**A target Young's modulus among crystals of space group Pm**

The target is a Young's modulus of 273 GPa, with a tolerance of 9 GPa. There are 12 crystals of space group Pm to choose from. Each Young's modulus comes from a SevenNet-0 calculation in SevenNet. The following values of the mean nearest-neighbour distance were calculated earlier. There is one per candidate.

```
candidate      mean nearest-neighbour distance (Å)
Si3Ge2SnC2                                  2.0497
Zr2TaWSi4                                   2.5728
Zr3WSi2Ge2                                  2.6159
Ag2PdSn                                     2.8385
ZrSiGeSnO8                                  1.9194
Zr2Sn2Te3SeS4                               2.6766
PdIrSiGe                                    2.4439
Ga3In3Sb3As2P                               2.5647
InNiCuSb                                    2.5841
CoPtSiGe                                    2.3451
Al3GaIn4N8                                  1.9909
Al5B3N8                                     1.6961
```

Candidates are chosen with one trend in mind. In earlier results for crystals of space group Pm, those with a larger mean nearest-neighbour distance mostly show a lower Young's modulus. The first crystal tried is Al3GaIn4N8, with a Young's modulus of 185 GPa. The result is below the target. The next candidate should have a smaller mean nearest-neighbour distance. That is Al5B3N8, at 1.6961 Å, which gives 276 GPa. This matches the target of 273 GPa within the tolerance. The search ends with this crystal.